**Share of Ba replaced by Pb needed to reach a target bulk modulus in BaTe (rock salt)**

We look for the share of Ba replaced by Pb at which the bulk modulus of BaTe (rock salt) equals 41 GPa, allowing a tolerance of 1 GPa. The answer comes from calculations with PBEsol in Quantum ESPRESSO. The data set covers the settings 0, 25, 75 and 100 % and no others.

We begin at 0 %, where the calculation gives 32 GPa. Run one used an extreme setting and fell short of the target. With only one direction left to try, 75 % came next and gave 41 GPa. Since this lies within the tolerance, the search is finished.